### Looking through point defects in crystals that contain indium for a given substitution energy

The question is which of 8 point defects in crystals that contain indium has a substitution energy of -0.32 eV, within 0.04 eV. The substitution energy is calculated for one candidate at a time with r2SCAN+SOC in the unnamed plane-wave code. For each candidate, the table below lists the change in volume per atom from earlier calculations.

| candidate | crystal structure | defect | change in volume (%) |
|---|---|---|---|
| In2CuAsSe2 | I-4m2 | Br-doped, cell of 30 atoms | 2.48 |
| Ti2InN | P6_3/mmc | B-doped, cell of 32 atoms | 1.67 |
| Sc9ZrIn2 | P4/mmm | Y-doped, cell of 24 atoms | 1.29 |
| InMo6As | Pm-3 | Ga-doped, cell of 32 atoms | -1.16 |
| Zr6In2Co | P-62m | Hf-doped, cell of 27 atoms | -0.23 |
| Ti3In | P6_3/mmc | Pb-doped, cell of 24 atoms | 0.30 |
| InRh | CsCl type | Cd-doped, cell of 32 atoms | -0.15 |
| In2Pt | antifluorite | Mg-doped, cell of 24 atoms | -0.46 |

Earlier results for point defects in crystals that contain indium show that those with a larger change in volume per atom mostly have a higher substitution energy. This guides the choice of the next candidate.

The calculation for Cd-doped InRh, the first candidate, gives 0.21 eV.

That is too high, so the next candidate should have a smaller change in volume per atom: Mg-doped In2Pt, with -0.46 %. It gives -0.30 eV.

That matches the target of -0.32 eV, and the search stops after two runs.